### Looking through crystals of space group Pm-3m for the Debye temperature we are after

Here is the question. Which of these 11 crystals of space group Pm-3m has a Debye temperature of 649.3 K, within 10.0 K? We calculate the Debye temperature one candidate at a time, with PBEsol in VASP.

From earlier calculations, we already know the volume per atom of each candidate. Here they are.

```
candidate  volume per atom (Å³)
La4As3N                  26.265
Sr3CdO4                  15.945
Ca4S3O                   20.568
Sc3PbC                   18.343
Rb3NaF4                  20.401
Na8SeS3                  23.520
Sr3CaTe4                 35.034
Ag4BrCl3                 20.881
Sr3NiO4                  15.252
Cs4ClF3                  31.262
Zr3HfC4                  12.607
```

Earlier results for crystals of space group Pm-3m show a trend. Those with a larger volume per atom mostly have a lower Debye temperature. We use this to guide the choice.

The search begins with Sr3CaTe4. Its Debye temperature is 217.8 K.

That is too low. So we want a crystal whose volume per atom is smaller. We take Sr3CdO4, with a volume per atom of 15.945 Å³. It gives 423.0 K.

Below target. We go to Zr3HfC4, with its smaller volume per atom of 12.607 Å³, and get 653.1 K.

That is close enough to the target. This crystal is the one, and it took three runs to find.